### Searching single layers for a given electron affinity

The question is which of 10 single layers has an electron affinity of 3.95 eV, within 0.10 eV. I calculated the electron affinity with rSCAN in GPAW, one candidate at a time. Before these calculations, the structures had been relaxed with PBE+D3(BJ), which is another method.

For each candidate, the band gap is already available from earlier calculations:

```
candidate   band gap (eV)
Cu2WSe2S2             1.6
CdCl2                 4.6
WS2                   2.0
PtS2                  2.0
BeCl2                 6.5
ZrHf3Se4S4            0.9
MgI2                  4.2
ZrSnS4                0.6
YIO                   3.9
PtO2                  2.0
```

Looking at earlier results for single layers, those with a larger band gap tend to have a smaller electron affinity. I used that to pick candidates. First up: MgI2, with an electron affinity of 2.48 eV. Too low means going to a smaller band gap. For WS2 (band gap 2.0 eV) the result is 3.92 eV. This one meets the target of 3.95 eV, so the search ends here after two runs.